At which biaxial strain in the (001) plane does the volume per atom of Cu4Pd (P4_2/m) reach 12.37 Å³, within 0.01 Å³? We answer this with r2SCAN calculations in VASP. The choice of settings is limited to -2.4, -1.2, 0, +1.2 and +2.4 %.

Starting at 0 % gives 12.25 Å³. So far the result is too low. We know that stretching a crystal usually gives it more volume. This points to +1.2 % as the next setting, which gives 12.33 Å³. Still on the same side of the target, we go on to +2.4 %. This gives 12.37 Å³. The result lies within the tolerance, and the target of 12.37 Å³ is met after three runs.